For MnGa4FeO8 (F-43m), the aim is a mean nearest-neighbour distance of 1.9975 Å, within 0.0008 Å. The question is what strain along [110] under uniaxial stress gets there, and PBEsol calculations in VASP answer it. Runs are possible at -3.6, -2.4, -1.2 and 0 %, and at no other settings.

A first calculation is made at -1.2 %. It returns 1.9918 Å. The result so far is too low, and physics points the way: stretching a crystal usually moves its atoms apart. Moving accordingly to 0 % gives 1.9970 Å. That is within the tolerance, so the search ends after two runs.